Screening crystals that contain niobium for a chosen value of the Young's modulus

Among 12 crystals that contain niobium, we look for one with a Young's modulus of 413.8 GPa, within 10.0 GPa. Each candidate is calculated in turn, using PET-MAD-S 1.6 in UPET. The following table collects the formation energy of the candidates, as found in earlier calculations.

| candidate | structure | formation energy (eV/atom) |
|---|---|---|
| Hf2TaNbC4 | P4/mmm | -0.92 |
| Ti2NbAl9 | C2/m | -0.45 |
| NbP | I4_1md | -1.11 |
| HfNbCN | P3m1 | -1.25 |
| TaNbAsP | Pc | -0.87 |
| TaNbW2Si6Ge2 | Pc | -0.27 |
| NbCu2Pt | P4/mmm | -0.06 |
| Zr5NbN6 | C2/m | -1.83 |
| Nb4Cu3 | P6/mmm | 0.03 |
| TaNbW2Si6Ge2 | Pm | -0.27 |
| TiNbAlC | R3m | -0.71 |
| ZrTaNb4N6 | Cm | -1.42 |

We choose with a rule drawn from earlier results for crystals that contain niobium: a higher formation energy mostly means a lower Young's modulus.

1. Our first choice is ZrTaNb4N6. Its Young's modulus is 485.2 GPa.
2. That is too high, so next we take a crystal with a higher formation energy: NbP, whose formation energy is -1.11 eV/atom. It gives 246.0 GPa.
3. Fitting a straight line to the last two results gives a formation energy of about -1.33 eV/atom for the target. The best match left is HfNbCN, with -1.25 eV/atom, and it gives 421.6 GPa.

That matches 413.8 GPa within the tolerance, so this crystal is the one sought, found after three runs.